## A target minimum direct gap among crystals that contain rubidium

This search covers 14 crystals that contain rubidium. The target is a minimum direct gap of 2.799 eV, within 0.200 eV. rSCAN calculations in Quantum ESPRESSO are run for one candidate at a time. Before these calculations, all structures had been relaxed with r2SCAN.

The known mean atomic mass of each candidate is given in the following table.

| candidate | structure | mean atomic mass (u) |
|---|---|---|
| RbIO3 | R3m | 52 |
| Rb2PtC2 | P-3m1 | 78 |
| RbCdCl3 | P6_3mc | 61 |
| Rb3SiH7 | P4/mbm | 27 |
| Rb2PtI6 | Fm-3m | 125 |
| RbKCa2F6 | Fm-3m | 32 |
| RbAgCl2 | P-3m1 | 66 |
| RbO3F | R3m | 30 |
| RbKCd2F6 | Fm-3m | 46 |
| RbNbO3 | P4mm | 45 |
| Rb2S | antifluorite | 68 |
| RbCl | rock salt | 60 |
| RbCdI3 | P6_3mc | 116 |
| RbNbO3 | Amm2 | 45 |

For crystals that contain rubidium, earlier results link the mean atomic mass and the minimum direct gap. Where the mean atomic mass is higher, the minimum direct gap is mostly smaller. This guides the selection.

Candidate one is RbAgCl2. Its calculated minimum direct gap is 3.083 eV.

The result exceeds the target. So we choose Rb2S, whose mean atomic mass is higher at 68 u. Its result is 2.599 eV.

The tolerance is met by this crystal. The search took two runs in total.